Candidate search for a specified formation energy among crystals of space group R3

Among 9 crystals of space group R3, a crystal with a formation energy of −0.928 eV/atom, within 0.080 eV/atom, was sought. Candidates were calculated one after another using r2SCAN in the unnamed code. The following values of mean nearest-neighbour distance, one per candidate, came from earlier calculations.

```
candidate   mean nearest-neighbour distance (Å)
Na2Sb2S3O3                                 2.26
Co3TeO6                                    1.97
CuAgAu4Sn6                                 2.75
MgGeSn2O6                                  2.07
KLiTa2O6                                   2.01
SiBPN4                                     1.49
Li2TaNbO6                                  1.92
LaAl2GaO6                                  1.96
AlGaIn2S6                                  2.44
```

The choice was guided by earlier results for crystals of space group R3: in most of them, a larger mean nearest-neighbour distance came with a higher formation energy.

CuAgAu4Sn6 was calculated first and gave −0.067 eV/atom.

Since the last result exceeded the target, Na2Sb2S3O3 was tried next, as its mean nearest-neighbour distance of 2.26 Å was smaller. It gave −0.883 eV/atom.

Its result lay close enough to the target of −0.928 eV/atom, so this was the crystal that was looked for.